Which pressure gives Ge3PbTe4 (R3m) the wanted median optical transition energy

For Ge3PbTe4 (R3m), the pressure is varied until the median optical transition energy comes within 0.020 eV of 2.213 eV. All runs use r2SCAN in VASP. Runs are available only at 0, 1, 2 and 3 GPa.

The first run, at 0 GPa, gives 2.369 eV.

The search began at the end of the range. That first value was too high. So the remaining settings all lie on one side. Next comes 1 GPa, which gives 2.219 eV. The result meets the target within the tolerance. No further runs are needed.